We look for a formation energy of -2.2652 eV/atom, within 0.1000 eV/atom, among 13 crystals of space group P2/m. The formation energy is calculated with AM05 in SIESTA 5.4.2, one candidate at a time.

We do not need to calculate the mean atomic mass. It is known for all candidates:

```
candidate,mean atomic mass (u)
Bi4P4TeS5,89.12
TaPt2WTe8,147.98
HfTi2NbN4,52.89
TaMo3,117.20
HfNbW2O8,63.92
ZrHfTi2N4,52.68
TiMo7,89.94
Mn3CuF8,31.70
Bi4P4Te3S3,102.77
PdPtSe4,102.90
ZrHfW2O8,63.78
NiMo3,86.64
HfW2MoO8,64.18
```

Earlier results for crystals of space group P2/m link the two properties: a higher mean atomic mass mostly comes with a higher formation energy. This holds for crystals of space group P2/m, and we use it to guide the choice.

First up is TaPt2WTe8, with a formation energy of -0.0510 eV/atom. The result is too high. We move to a lower mean atomic mass and take NiMo3 (86.64 u). It gives 0.1315 eV/atom. NiMo3 moved us away from the target. The mean atomic mass alone does not decide the result. The search continues. We are above the target. So we look for a lower mean atomic mass. Mn3CuF8, at 31.70 u, gives -2.1847 eV/atom. That is close enough to -2.2652 eV/atom. This crystal is the one we wanted.